The aim is to find the pressure at which the density of Li2MgSi2O6 (R-3) reaches 2.88 g/cm³, within 0.04 g/cm³. Calculations with PBE in VASP answer this. The set of possible settings was limited to 0, 3, 6, 9 and 12 GPa.

Run one is at 0 GPa, with a result of 2.73 g/cm³. The result so far is too low. It is known that pressure raises the density. The next run therefore uses 3 GPa. It gives 2.90 g/cm³. The result falls within the tolerance. In total, the search took two runs.